**Mg2Zn4Se5S (P3m1): adjusting share of Zn replaced by Cd to obtain a required lattice parameter a**

The lattice parameter a of Mg2Zn4Se5S (P3m1) is to be brought to 4.180 Å, within 0.010 Å, by adjusting the share of Zn replaced by Cd. All runs use PET-OMAD-S in UPET. The runs were restricted to 0, 25, 50, 75 and 100 %, and no other settings can be evaluated.

The run at 50 % returns 4.111 Å.
This is too low. As a single run does not show which direction to take, a second run is made at 75 %. It gives 4.173 Å.
With this result inside the tolerance, the search stops.